A target density among crystals of space group P3m1 that contain nitrogen

Among 9 crystals of space group P3m1 that contain nitrogen I want to find one with a density of 11.758 g/cm³, within 0.300 g/cm³. The density is computed with MACE-MPA-0 in MACE 0.3.16 for one candidate after another.

The table below lists the mean atomic mass of each candidate, which is already known.

```json
[
  {"candidate": "NbAlCN", "mean atomic mass (u)": 36},
  {"candidate": "Ta3CrMo2N6", "mean atomic mass (u)": 73},
  {"candidate": "Ti5NbC3N3", "mean atomic mass (u)": 34},
  {"candidate": "Co2BrN", "mean atomic mass (u)": 53},
  {"candidate": "ScAl3Ga2N6", "mean atomic mass (u)": 29},
  {"candidate": "Hf5NbC3N3", "mean atomic mass (u)": 89},
  {"candidate": "MgZrN2", "mean atomic mass (u)": 36},
  {"candidate": "In3BN4", "mean atomic mass (u)": 51},
  {"candidate": "Zr5NbC3N3", "mean atomic mass (u)": 52}
]
```

Earlier results for crystals of space group P3m1 that contain nitrogen show that those with a higher mean atomic mass mostly have a higher density. I use this to guide my choice.

1. Starting with In3BN4, I get 6.221 g/cm³.
2. The value falls short, so I look for a higher mean atomic mass and pick Hf5NbC3N3, at 89 u. Its result is 12.440 g/cm³.
3. That is too high, so I turn to a crystal with a lower mean atomic mass: Ta3CrMo2N6, at 73 u. It gives 11.748 g/cm³.

This is close enough to the target of 11.758 g/cm³, so I stop here with this crystal after three runs.